We want to find the pressure at which SiO2 (P3_121) has a volume per atom of 10.928 Å³, allowing 0.100 Å³ either way. Each run is a calculation with BKS in LAMMPS. Runs are available at 0, 3, 6, 9 and 12 GPa and at no other settings.

Starting at 12 GPa, the calculation returns 10.502 Å³. Our current value is too low. Because pressure lowers the volume per atom, the next run uses 6 GPa, and the result is 11.374 Å³. A straight line through the last two runs reaches the target at about 9.1 GPa. The nearest available setting is 9 GPa, which gives 10.903 Å³. That result is close enough to 10.928 Å³, and we can stop.